Goal: find the thickness of a film with (110) faces at which the minimum direct gap of HfSiO4 (I4_1/amd) reaches 4.509 eV, within 0.030 eV. We run PBE calculations in VASP 6.6.1. Before these calculations, another method, PBEsol, relaxes the crystal structures. We can run the calculations only at 4.7, 7, 9.3 and 11.6 Å.

First run at 4.7 Å: 4.036 eV. The first run uses a setting at the edge of the range and falls short. With settings left on one side only, the search moves to 7 Å, which yields 4.313 eV. The trend is right but the step too small. We push on to 11.6 Å and obtain 4.609 eV. Since the results at 7 Å and 11.6 Å bracket the target, we try 9.3 Å, which lies in between, and get 4.514 eV. This is within the tolerance, so the search stops here.